The question was which of 12 crystals that contain zinc had an effective electron mass of 0.24 mₑ, within 0.01 mₑ. We calculated the effective electron mass one candidate at a time, with SCAN in VASP. The geometries came from an earlier relaxation with r2SCAN.

Earlier calculations had already given us the band gap of all the candidates. They are listed here.

```
candidate   structure  band gap (eV)
ZnGeO3            R3c            2.3
ZnCdSeS          P3m1            1.6
ZnCd3Te3Se        R3m            0.7
ZnHgSeS          P3m1            0.5
HfZn4SnO8        P2/m            2.2
MgZn2PbTe4      P-4m2            0.9
Zn2Cd3HgS6         Cm            1.3
Zn2SeS             Cm            2.1
MgZn2CdTe4      P-4m2            1.5
Zn5HgTe6           Cm            1.0
Zn2CdS3         I-4m2            2.1
MgZnHgTe3        Imm2            0.8
```

Earlier results for crystals that contain zinc showed that those with a larger band gap mostly had a larger effective electron mass. We used that to guide the choice.

1. The search began with Zn2SeS, at 0.16 mₑ.
2. That was too low, so the next crystal had a larger band gap. It was ZnGeO3, with 2.3 eV, and it gave 0.24 mₑ.

That matched 0.24 mₑ, which made this the crystal we had been after.